To find the biaxial strain in the (111) plane at which the volume per atom of SrH2 (fluorite) comes to 16.3 Å³, give or take 0.1 Å³, I did a series of PBE runs in VASP. The only settings available for runs are -2.4, -1.2, 0, +1.2 and +2.4 %.

First run: 0 %, result 16.9 Å³. The result so far is too high. Since stretching a crystal usually gives it more volume, I moved to -1.2 %, which gives 16.6 Å³. A straight line through the last two runs reaches the target at about -2.4 %. The nearest setting available is -2.4 %, which gives 16.3 Å³. That is close enough to 16.3 Å³, so I ended the search here.

I have put every run from the steps above into the following table, in the order they were made.

| strain (%) | volume per atom (Å³) |
|---|---|
| 0 | 16.9 |
| -1.2 | 16.6 |
| -2.4 | 16.3 |